## Finding the share of Li replaced by Ag that gives Li (bcc) a specified density

This problem asks for the share of Li replaced by Ag that brings the density of Li (bcc) to 8.778 g/cm³, within 0.500 g/cm³. Each run is a PBEsol calculation in GPAW. Runs are possible at 0, 25, 50, 75 and 100 %, and at no intermediate or other setting.

The first run, at 100 %, gives 10.696 g/cm³. The first run, at the extreme setting, gave a value that was too high, which leaves only one direction open. The run at 50 % comes next and yields 6.279 g/cm³. Drawing a straight line through the last two points puts the target near 78 %. The next run is therefore made at 75 %, the nearest available setting, and gives 8.469 g/cm³. This is within the tolerance, and the search ends here.